In this exercise I search 10 films that contain tellurium for an ionisation energy of 5.513 eV, within 0.030 eV, calculating one candidate at a time with PBEsol in VASP. Before starting, I list the band gap of the candidates, which earlier calculations have already provided.

```
candidate           crystal structure    film  band gap (eV)
CdTe(110)                 zinc blende  11.5 Å          1.298
Ge2SnTe2Se(11-20)                P3m1   6.3 Å          0.358
Mg3HgTe2S2(11-20)                P3m1   8.6 Å          1.834
Cd3Te2Se(100)                   I-4m2   4.5 Å          1.775
IrSbTe(010)                    Pca2_1  12.8 Å          0.384
In2CuAgTe2Se2(100)                 C2  12.2 Å          0.643
GeTe(11-20)                       R3m  16.6 Å          0.549
HfTeO(11-20)                     P3m1   3.5 Å          2.088
MgZnTe2(11-20)                    R3m   8.8 Å          2.089
GaCuTeS(11-20)                    R3m   6.0 Å          0.278
```

To pick candidates, I rely on what earlier results show for films that contain tellurium: those with a larger band gap mostly have a higher ionisation energy.

The first candidate is Cd3Te2Se(100), and its ionisation energy comes out as 5.396 eV. The result is below the target. I therefore choose HfTeO(11-20), with a larger band gap of 2.088 eV, and get 5.949 eV. The last two results, joined by a straight line, point to a band gap of about 1.841 eV. I pick Mg3HgTe2S2(11-20), the nearest remaining candidate with 1.834 eV, which gives 5.512 eV. This is the crystal I was after, which ends the search.